**In-plane stress of HfSiSe (P4/nmm) as a function of biaxial strain in the (001) plane**

Here the in-plane stress of HfSiSe (P4/nmm) should come out at 4.7 GPa, within 0.5 GPa. The unknown is the biaxial strain in the (001) plane. We search for it with PBEsol runs in GPAW. Runs are only possible at -2, -1, +1 and +2 %.

A first calculation at -2 % gives -5.0 GPa. The current value is too low. It is known that more stretching needs more tensile stress. This points towards -1 %, which gives -2.4 GPa. A linear estimate from the last two points puts the target near +1.7 %. We run at +2 %, the closest setting on offer, and get 4.6 GPa. This meets the target of 4.7 GPa. We stop here.